Let's find which pressure brings the lattice parameter c of Ca2LiLaTi4O12 (I4/mmm) to 15.285 Å, within 0.040 Å. The calculations use PET-OMat-S in UPET. Runs exist for 0, 4, 8 and 16 GPa. Those are the only settings we can pick from.

Starting at 0 GPa, the result is 15.564 Å. The value so far is too high. We know that pressure usually shortens the lattice parameters, so the next setting should lie on the side that corrects this. That points to 4 GPa, which gives 15.453 Å. A linear estimate from the last two points puts the target near 10.1 GPa. So we go to 8 GPa, the closest available setting, and get 15.352 Å. We're closer but still short of the target, so we go on to 16 GPa. That gives 15.174 Å. The search stops with no setting found. The two neighbours 8 GPa and 16 GPa bracket the target, 15.285 Å, but both results are outside the tolerance. We report 8 GPa as the closest, at 15.352 Å, and note that a straight line between the two results reaches the target at about 11.0 GPa.

The runs from the steps above are collected in the table below, in order.

```
pressure (GPa),c (Å)
0,15.564
4,15.453
8,15.352
16,15.174
```